## Which of the crystals of space group Cm comes closest to a target band gap?

Calculations with HSE06@PBE in GPAW, one candidate at a time, are used to find which of 12 crystals of space group Cm has a band gap of 0.541 eV, within 0.100 eV. A relaxation with LDA preceded these calculations and provided the crystal structures. The following table gives the known mean atomic mass of each candidate.

```
candidate,mean atomic mass (u)
Be6Te5Se,64.25
Cs2Zn2Sb2SeS5,73.28
Al2GaInO6,33.45
HfGeSn2N4,68.07
AlGa2InSb4,96.04
In2Cd3SiO8,51.64
Cs2Hg2Sb2Se3S3,103.63
Ge5Te4S,90.56
Ge4SN4O,39.46
GaAl3As4,56.29
GaInTe3,113.47
AlGa2In2As5,77.07
```

Since earlier results for crystals of space group Cm show the band gap mostly falling as the mean atomic mass rises, we choose candidates with this in mind.

1. Our first choice is AlGa2InSb4, which gives 0.797 eV.
2. Since the value is too high, we look for a higher mean atomic mass. Cs2Hg2Sb2Se3S3, at 103.63 u, gives 1.653 eV.
3. Here the guide fails, since Cs2Hg2Sb2Se3S3 moved away from the target. The mean atomic mass is only part of the story, so we keep searching. We are above the target, so we move to GaInTe3, with a higher mean atomic mass of 113.47 u. Its result is 0.513 eV.

This is the crystal we were looking for, so the search ends after three runs.